**Selecting from crystals that contain magnesium by basal-plane lattice thermal conductivity at 300 K**

This search covers 11 crystals that contain magnesium and targets a basal-plane lattice thermal conductivity at 300 K of 4.6 W/(m K) within 0.4 W/(m K). The basal-plane lattice thermal conductivity at 300 K is calculated for each candidate in turn, with PET-OMat-S+D3(BJ) in UPET 0.3.1.

We list the known mean atomic mass for each candidate here.

| candidate | structure | mean atomic mass (u) |
|---|---|---|
| MgZn2S3 | R3m | 42 |
| MgZn2TeSe2 | P3m1 | 73 |
| MgCu2GeTe4 | I-42m | 92 |
| RbMgSb | P4/nmm | 77 |
| MgZn3SeS3 | R3m | 49 |
| KMgSb | P4/nmm | 62 |
| CsMgSb | P4/nmm | 93 |
| BaMg2P2 | P-3m1 | 50 |
| CaMg2Bi2 | P-3m1 | 101 |
| Mg2PI | R-3m | 52 |
| NaMgSb | P4/nmm | 56 |

In earlier results for crystals that contain magnesium, candidates with a higher mean atomic mass were mostly those with a lower basal-plane lattice thermal conductivity at 300 K. This informs which one we try next.

We start with BaMg2P2, which gives 6.9 W/(m K). To bring the value down, the search moves to a higher mean atomic mass and takes KMgSb (62 u), which gives 4.7 W/(m K). KMgSb meets the target with 4.7 W/(m K), after two runs.